Sought is the crystal among 12 films with (11-20) faces with an ionisation energy of 5.245 eV, within 0.070 eV. The ionisation energy is calculated one candidate at a time with PBE in Quantum ESPRESSO 7.5. From previous calculations, the band gap is available for each candidate. These values are given below.

```
candidate           crystal structure    film  band gap (eV)
K2PdC2(11-20)                   P-3m1   5.2 Å           0.95
AlBAs2(11-20)                     R3m   3.7 Å           1.48
AlGa2In2P5(11-20)                 R3m   4.0 Å           1.96
ZnSe(11-20)                  wurtzite   8.1 Å           2.06
GaAlP2(11-20)                    P3m1   9.7 Å           1.69
GaInP2(11-20)                     R3m   8.1 Å           1.42
Ca2PI(11-20)                     R-3m  12.9 Å           1.52
Ga2In2AsP3(11-20)                 R3m   6.1 Å           0.57
Zn5TeSe2S2(11-20)                 R3m   8.1 Å           1.83
Sb(11-20)                        R-3m   6.6 Å           0.28
Cd2TeSe(11-20)                   P3m1   4.5 Å           2.14
Al2In3As2P3(11-20)                R3m   8.3 Å           1.35
```

In choosing among the candidates, use is made of the observation that, for films with (11-20) faces, a larger band gap mostly goes with a higher ionisation energy. The search starts with AlGa2In2P5(11-20), for which 5.635 eV is obtained. The result is too high. Zn5TeSe2S2(11-20), whose band gap is smaller at 1.83 eV, follows and gives 5.547 eV. From a straight line through the two latest results, a band gap of about 1.38 eV is expected. Of the remaining crystals, Al2In3As2P3(11-20) (1.35 eV) is nearest, giving 5.293 eV. With three runs made in total, this crystal is identified as the one sought.